Task: among 11 crystals that contain silicon, find one with a mean nearest-neighbour distance of 2.38 Å, within 0.03 Å. The mean nearest-neighbour distance is calculated one candidate at a time with PBE in VASP 6.6.1.

For all candidates, the mean atomic mass is available beforehand:

```
candidate,mean atomic mass (u)
SiGe2Sn3C6 (Cm),50.13
Si5GeSn2 (P1),56.31
HfSiGe (F222),93.07
HfSiGe4N8 (C2/m),43.51
Co3Ni5Si8 (Pm),43.43
Si2Se3S (C2),54.19
Ti2Pt2SiGe (P-4m2),97.77
CoMoSi (P-62m),60.99
La2Pt2SiGe (Imm2),128.12
Li18Si3Ge5 (P3m1),22.01
Si2SnC5 (P3m1),29.37
```

Among crystals that contain silicon, those with a higher mean atomic mass mostly have a larger mean nearest-neighbour distance, according to earlier results. The choice follows that.

First up: Si2SnC5. Result: 1.75 Å. The last result is below the target, so the search moves to a higher mean atomic mass. HfSiGe, with 93.07 u, gives 2.68 Å. A straight line through the last two results puts the target at a mean atomic mass of about 72.52 u. Closest among those left is CoMoSi (60.99 u), which gives 2.38 Å. With this result, the crystal sought is identified.